Target: volume per atom = 24.9 Å³ ± 0.9 Å³. Candidates: 14 crystals that contain gallium. Method: PBE in VASP 6.6.1, one candidate per run.

The following table gives the known mean atomic mass of all candidates.

| candidate | structure | mean atomic mass (u) |
|---|---|---|
| YGa2InN4 | Pmm2 | 49.9 |
| CaGa4 | C2/m | 63.8 |
| BaNaGaF6 | P312 | 38.2 |
| MnAlGa2 | Heusler | 55.3 |
| GaIn3Bi2As2 | R3m | 122.7 |
| Al8GaInAs10 | Cm | 57.5 |
| GaInSbAs | Pm | 95.3 |
| Hf6Ga16Fe7 | I4/mmm | 88.9 |
| Ca3Cr4Ga4 | I-43m | 55.2 |
| GaTlBi2 | P3m1 | 173.0 |
| HfGa4 | Im-3m | 91.5 |
| Ga2Ni6P | P-62m | 58.1 |
| Be2GaN2Cl | P-6m2 | 25.2 |
| Ga3SbN4 | Pm | 48.4 |

Among crystals that contain gallium, a higher mean atomic mass has in earlier results mostly gone with a larger volume per atom. The choice of candidates follows this rule. The first candidate is Ga3SbN4, with a volume per atom of 13.2 Å³. Too low. Next: GaInSbAs, with a higher mean atomic mass (95.3 u). Result: 29.9 Å³. A linear estimate gives about 81.3 u for the mean atomic mass required. Among the candidates not yet calculated, Hf6Ga16Fe7 is closest at 88.9 u. Its result is 15.3 Å³. Since the value lies below the target, HfGa4 is chosen for its higher mean atomic mass of 91.5 u. It yields 24.7 Å³. This crystal is the one sought, and the search ends after four runs.